**Finding a crystal with a target electron affinity among films with (010) faces that contain sulfur**

The aim is to find, among 8 films with (010) faces that contain sulfur, one with an electron affinity of 3.37 eV to within 0.09 eV. Each candidate is calculated in turn with PBEsol in GPAW 26.7.0.

Known values of the band gap, from earlier calculations, are as follows:

| candidate | crystal structure | film | band gap (eV) |
|---|---|---|---|
| ZrTiS4(010) | P2_1/m | 5.5 Å | 0.491 |
| Sb4Te3S3(010) | Cm | 4.1 Å | 1.397 |
| Cd4Te2SeS(010) | Cm | 6.6 Å | 1.460 |
| Al3GaS6(010) | Cm | 5.4 Å | 1.661 |
| Zn3SeS2(010) | Imm2 | 11.6 Å | 1.963 |
| Cs2RbKS6(010) | Cm | 11.4 Å | 1.422 |
| ZrHfS4(010) | P2_1/c | 9.4 Å | 0.740 |
| ZnCd2SeS2(010) | Imm2 | 12.1 Å | 1.424 |

Earlier results for films with (010) faces that contain sulfur show that those with a larger band gap mostly have a smaller electron affinity. This guides the choice of candidates. The calculation for Cs2RbKS6(010), the first candidate, yields an electron affinity of 3.06 eV. To raise the value, the next candidate has a smaller band gap. This is ZrHfS4(010) at 0.740 eV, giving 5.64 eV. The straight line through the last two results reaches the target at a band gap of about 1.340 eV. Next is Sb4Te3S3(010), whose band gap of 1.397 eV is nearest, and the result is 3.67 eV. The search ends without a match. From the results so far and the rule that guided the search, the wanted crystal should have a band gap between 1.397 eV and 1.422 eV, but none of the untried candidates lies in that range. The closest result was that of Sb4Te3S3(010), at 3.67 eV.